Screening crystals that contain tellurium for a set mean nearest-neighbour distance

We have 10 crystals that contain tellurium and want one with a mean nearest-neighbour distance of 2.605 Å, give or take 0.020 Å. Each candidate gets its own PET-OMat-S calculation in UPET.

For each candidate, the table lists the mean atomic mass, which is known beforehand.

| candidate | structure | mean atomic mass (u) |
|---|---|---|
| Te5Se3 | I4/mmm | 109.4 |
| LiAlTe2 | I-42d | 72.3 |
| HgPdPtTe3 | C2/m | 147.5 |
| LaSmSb2Te2 | P4mm | 131.3 |
| NbVTe5 | Amm2 | 111.7 |
| Pb4TeSeS2 | Cmmm | 137.4 |
| Mg4Te2SeS | Pm | 57.9 |
| Ge2As2Te4S | Cm | 93.1 |
| NaGaTeSe | P4mm | 74.8 |
| ZnCdHgTe3 | Imm2 | 126.9 |

In earlier results for crystals that contain tellurium, candidates whose mean atomic mass is higher mostly have a mean nearest-neighbour distance that is larger. This guides which one the search tries. First up is HgPdPtTe3, yielding 2.703 Å. Since the value lies above the target, we choose LaSmSb2Te2 for its lower mean atomic mass, 131.3 u. Its result is 3.186 Å. LaSmSb2Te2 goes the wrong way, which shows that the mean atomic mass alone does not decide the outcome. We carry on. To bring the value down, we try Mg4Te2SeS, with a mean atomic mass of 57.9 u, which is lower. It returns 2.594 Å. This crystal fits the target, and the search finishes after three runs.